Finding the thickness of a film with (10-10) faces that gives MgTe (wurtzite) the wanted band gap

To find the thickness of a film with (10-10) faces that gives MgTe (wurtzite) a band gap of 2.860 eV (within 0.030 eV), I ran Quantum ESPRESSO with WC at several settings. The structures were relaxed with PBE before these calculations. We can only run it at 4, 8, 12 and 16 Å.

I started at 16 Å. That gave 2.337 eV.

The value from the first run was too low, and that run already used an extreme setting. So the search can only go one way. 8 Å comes next and gives 2.454 eV.

Still short of the target, though the direction was right. I tried 4 Å next. The result was 2.865 eV.

This lies within the tolerance of the target. The search took three runs.

This table sums up the runs above, in order.

```json
[
  {"thickness (Å)": 16, "band gap (eV)": 2.337},
  {"thickness (Å)": 8, "band gap (eV)": 2.454},
  {"thickness (Å)": 4, "band gap (eV)": 2.865}
]
```